Minimum direct gap as a selection criterion for crystals of space group I-4m2

This section describes a search among 11 crystals of space group I-4m2 for a minimum direct gap of 1.82 eV, with a tolerance of 0.10 eV. Calculations are performed with revPBE in GPAW 26.7.0, one candidate at a time. Relaxed structures from PBEsol served as input for the calculations reported here. Before the search, the mean atomic mass of each candidate is already available, as shown in the following table.

```
candidate  mean atomic mass (u)
TiSiSn2O8                  36.8
BaSrCu4O4                  54.3
Zr2TiSiO8                  32.2
BaCu4PbO4                  66.3
MgZn2S3                    41.9
Zn2HgTe3                  119.0
Mg2HgTe3                  105.3
Cd2HgTe3                  134.7
Hf2TiSiO8                  46.7
BaCaCu4O4                  49.6
Zn2HgS3                    71.3
```

The choice of candidates is guided by earlier results for crystals of space group I-4m2, in which a higher mean atomic mass mostly goes with a smaller minimum direct gap.

As the first candidate, BaSrCu4O4 is calculated, and its minimum direct gap comes out as 1.69 eV.

The last result falls short of the target. A candidate with a lower mean atomic mass is therefore calculated: BaCaCu4O4 (49.6 u), which yields 1.70 eV.

This result is below the target, so a crystal with a lower mean atomic mass is taken next: Hf2TiSiO8, whose mean atomic mass is 46.7 u. It gives 3.70 eV.

The search was ended at this stage. According to the guiding rule and the values computed so far, a mean atomic mass between 46.7 u and 49.6 u would be required. None of the untried candidates has a mean atomic mass in that range. The closest value, 1.70 eV, was obtained for BaCaCu4O4.